In this example we search 10 sheets that contain sulfur for an electron affinity of 3.52 eV, allowing 0.07 eV, and we calculate the electron affinity of one candidate at a time with LDA in Quantum ESPRESSO. The crystal structures used here had been relaxed beforehand with PBEsol. Earlier calculations provide the band gap for each of the candidates, and we collect these values in the table that follows.

```
candidate  band gap (eV)
GeSnSe2S2           0.33
SnS                 1.23
PbPS3               2.04
Sn2SeS              0.96
GeS                 1.22
HfPtS4              1.20
Ge2SeS              1.05
HfS3                0.92
ZrS3                0.95
TiS3                0.18
```

Our choice is guided by earlier results for sheets that contain sulfur, in which a larger band gap mostly went along with a smaller electron affinity.

The search opens with TiS3, whose calculated electron affinity is 5.39 eV.

This is too high, so a crystal with a larger band gap is chosen next: GeS, with a band gap of 1.22 eV. It gives 3.54 eV.

This crystal thus meets the target of 3.52 eV within the tolerance, and the search is complete after two runs.